Finding a crystal with a chosen band gap among crystals of three elements

The target is a band gap of 1.60 eV, within 0.10 eV, among 12 crystals of three elements. Calculations with PBEsol in GPAW 26.7.0 with local orbitals were done for one candidate at a time. Prior to the calculations reported here, each structure was relaxed with HSE06.

The following table lists the known mean atomic mass of each candidate.

```
candidate,structure,mean atomic mass (u)
CdCu2I4,I-42m,106.7
Ge4Te3Se,Cm,94.0
InAgS2,I-42d,71.7
AlAgSe2,I-42d,73.2
LiTaSe3,R3c,85.0
MgGeP2,I-42d,39.7
InPF6,R-3,32.5
InSbF6,R-3,43.8
SrCa2Te3,C2/m,91.8
ZnGeP2,I-42d,50.0
CuBSe2,I-42d,58.1
Ga4SbAs3,Pm,78.2
```

In earlier results for crystals of three elements, the mean atomic mass and the band gap mostly move in opposite directions, with a higher mean atomic mass going with a smaller band gap, and this guided the choice.

The first candidate is InPF6, and its band gap comes out as 4.92 eV.

As this is too high, a crystal with a higher mean atomic mass was needed, and LiTaSe3, at 85.0 u, gives 0.76 eV.

Based on a straight line through the last two results, the mean atomic mass needed is about 74.4 u. The closest remaining candidate is AlAgSe2 (73.2 u), giving 1.12 eV.

A linear estimate based on the last two results suggests a mean atomic mass of about 57.5 u. Of the remaining crystals, CuBSe2 (58.1 u) lies nearest to this, and its result is 1.58 eV.

This is within the tolerance, so this crystal is the one that was being looked for.